Of 11 crystals of space group C2, one is sought whose formation energy is -2.80 eV/atom, within 0.10 eV/atom. Runs use PBEsol in Quantum ESPRESSO 7.5, one candidate after another. Below are the candidates and their already known mean atomic mass.

| candidate | mean atomic mass (u) |
|---|---|
| ZnCdCu4Sn2S8 | 57.9 |
| Al8Ga2SbAs5P4 | 48.8 |
| SiO2 | 20.0 |
| Y2TaNbO8 | 48.3 |
| MgZnO2 | 30.4 |
| Ge5Sn2Pb3 | 122.2 |
| Ga3In2As5 | 81.3 |
| RbLiMn3O6 | 32.1 |
| ZrTiNb4N6 | 49.6 |
| LaYTaNbO8 | 52.5 |
| Zr2HfTiS4O4 | 50.1 |

For crystals of space group C2, earlier results link a higher mean atomic mass with a higher formation energy in most cases. That trend steers the choice of candidate.

1. The search starts with Al8Ga2SbAs5P4, whose formation energy comes out at -0.41 eV/atom.
2. That is too high, so next comes a crystal with a lower mean atomic mass: SiO2, at 20.0 u. It gives -2.84 eV/atom.

This is the crystal in question, and the search ends.